This brief searches 13 crystals of two elements for one whose Young's modulus is 627 GPa, to within 20 GPa. Each candidate is calculated in turn with AM05, using SIESTA. The table lists the formation energy of each candidate, taken from earlier calculations.

| candidate | formation energy (eV/atom) |
|---|---|
| In2Ni (antifluorite) | −0.024 |
| SiO2 (rutile) | −2.755 |
| NaCd (CsCl type) | 0.018 |
| AlSb (wurtzite) | −0.098 |
| LuAu (CsCl type) | −0.854 |
| Ti2Ni (antifluorite) | 0.135 |
| AlCo (CsCl type) | −0.635 |
| NbP (WC type) | −1.101 |
| LiLa3 (Cu3Au type) | 0.156 |
| TaN (WC type) | −1.471 |
| YAu (CsCl type) | −0.840 |
| YBi (rock salt) | −0.948 |
| NaIn3 (Cu3Au type) | −0.092 |

For crystals of two elements, earlier results suggest that the formation energy and the Young's modulus tend to move in opposite directions. Candidates with a higher formation energy are therefore expected to have a lower Young's modulus. For AlSb, the first candidate, the calculated Young's modulus is 74 GPa. The result lies below the target. The next candidate therefore has a lower formation energy: TaN, at −1.471 eV/atom, which gives 626 GPa. The result is close enough to 627 GPa, so this crystal is the one the search was looking for.